The aim is to find the pressure at which TaSi5Ge6 (P-4m2) has a mean nearest-neighbour distance of 2.3715 Å, to within 0.0030 Å. Each trial setting is calculated with PBEsol using Quantum ESPRESSO 7.5. Runs are available at 0, 2, 4 and 6 GPa and at no other settings.

The first run, at 0 GPa, gives 2.4095 Å. The value obtained so far is too high. Since pressure usually brings the atoms closer together, the next run uses 4 GPa, which gives 2.3728 Å. That meets the target: at 4 GPa the result is 2.3728 Å, found after two runs.